**Determination of the biaxial strain in the (0001) plane that sets the volume per atom of GaAlAs2 (R3m)**

Question: at which biaxial strain in the (0001) plane does the volume per atom of GaAlAs2 (R3m) reach 23.6 Å³, within 0.1 Å³? Calculations with GFN1-xTB in tblite 0.8.0 are used to answer it. Only the settings 0, +1.2, +2.4 and +3.6 % are accessible to the calculations.

Starting point: 0 %, with a result of 22.8 Å³. +1.2 % is chosen next because the value so far is too low and stretching a crystal usually gives it more volume. It gives 23.2 Å³. A straight line through the last two runs reaches the target at about +2.4 %. The nearest available setting is +2.4 %, which gives 23.6 Å³. This is within the tolerance of the target, and the search stops after three runs.